Which of 11 crystals of space group P-6m2 has an elastic constant C12 of 195 GPa, within 7 GPa? We answer this by calculating the elastic constant C12 of one candidate after another with PET-OMAD-S in UPET. Earlier calculations provide the mean nearest-neighbour distance of each candidate, listed as follows.

```
candidate	mean nearest-neighbour distance (Å)
Li2AgAuSn2	2.80
ZrNb2MoN4	2.17
NiIrRu2	2.57
Na2ZrWS4	2.57
BaAgAs	2.90
TaW2N3	2.19
HfGaHg	2.76
Pt6RhIr	2.71
HfTiWC	2.34
NbAlC2	2.19
ZrTiGe2	2.62
```

Earlier results for crystals of space group P-6m2 show that those with a larger mean nearest-neighbour distance mostly have a lower elastic constant C12. This guides the choice of candidates.

The calculation begins with Na2ZrWS4 and yields 55 GPa.

Since the result falls short of the target, the next candidate has a smaller mean nearest-neighbour distance. This is ZrNb2MoN4 (2.17 Å), which gives 191 GPa.

This matches the target of 195 GPa, so the search ends with this crystal.